### Finding the strain along [1-100] under uniaxial stress that gives GaS (R-3m) a target minimum direct gap

The question is at which strain along [1-100] under uniaxial stress the minimum direct gap of GaS (R-3m) reaches 1.959 eV, within 0.020 eV. I answered it with r2SCAN calculations in GPAW 26.7.0. Before these calculations, the geometries had already been relaxed with PBE+D3(BJ). Runs are only possible at -3, -2, -1 and 0 %, so I'll stick to those.

At 0 % the first calculation gives 1.911 eV. A run at one limit of the range gave a value that is too low. The search can only move inward from there. Next comes -2 %, with a result of 2.086 eV. A linear estimate from the last two runs gives roughly -0.5 %, so the next run was at -1 %, the closest I can do, with 2.003 eV. Between the neighbouring settings -1 % and 0 %, the result crosses 1.959 eV, yet both miss the tolerance. The best I have is -1 %, at 2.003 eV. If you draw a straight line between the two, it reaches 1.959 eV at about -0.5 %.